This section records a search among 15 films with (11-20) faces for one with an electron affinity of 4.477 eV, with a tolerance of 0.060 eV. Candidates are calculated one after another with PW91 using VASP. Each structure had first been relaxed with PBE. The following table lists the band gap of the candidates, drawn from calculations carried out earlier.

<table>
<tr><th>candidate</th><th>crystal structure</th><th>film</th><th>band gap (eV)</th></tr>
<tr><td>Sn5Se3S2(11-20)</td><td>R-3m</td><td>8.4 Å</td><td>0.89</td></tr>
<tr><td>LiNbO3(11-20)</td><td>R3c</td><td>10.4 Å</td><td>3.15</td></tr>
<tr><td>SiC2(11-20)</td><td>P3m1</td><td>5.9 Å</td><td>0.39</td></tr>
<tr><td>TiSiC2(11-20)</td><td>P3m1</td><td>8.0 Å</td><td>0.69</td></tr>
<tr><td>SnPb2Se2S(11-20)</td><td>P3m1</td><td>8.6 Å</td><td>1.00</td></tr>
<tr><td>SnPb2SeS2(11-20)</td><td>P3m1</td><td>8.5 Å</td><td>1.10</td></tr>
<tr><td>ZnSnO3(11-20)</td><td>R3c</td><td>10.7 Å</td><td>0.85</td></tr>
<tr><td>Ga2CS(11-20)</td><td>R3m</td><td>7.0 Å</td><td>0.98</td></tr>
<tr><td>ZnCdTe2(11-20)</td><td>P3m1</td><td>9.0 Å</td><td>1.70</td></tr>
<tr><td>Si2Sn(11-20)</td><td>P3m1</td><td>8.3 Å, H-capped</td><td>1.23</td></tr>
<tr><td>GaInSbAs(11-20)</td><td>R3m</td><td>6.6 Å</td><td>0.35</td></tr>
<tr><td>Li2TaSbO6(11-20)</td><td>R-3</td><td>5.2 Å</td><td>2.50</td></tr>
<tr><td>Si5C(11-20)</td><td>P3m1</td><td>3.6 Å</td><td>0.63</td></tr>
<tr><td>ZnCdO2(11-20)</td><td>R3m</td><td>6.9 Å</td><td>0.92</td></tr>
<tr><td>LiAlO2(11-20)</td><td>R-3m</td><td>12.7 Å</td><td>3.58</td></tr>
</table>

The choice is guided by earlier results for films with (11-20) faces: within that group, those with a larger band gap mostly show a smaller electron affinity. First, Ga2CS(11-20) is calculated, giving an electron affinity of 4.270 eV. This is too low, so the next candidate has a smaller band gap: TiSiC2(11-20), with 0.69 eV. It gives 3.473 eV. The value for TiSiC2(11-20) departs from the target, contrary to expectation from its band gap. Other factors play a part, and the search proceeds. Since the result falls short of the target, GaInSbAs(11-20) is chosen next for its smaller band gap of 0.35 eV. Its value is 4.465 eV. The search therefore ends here, after three runs, with this crystal as the answer.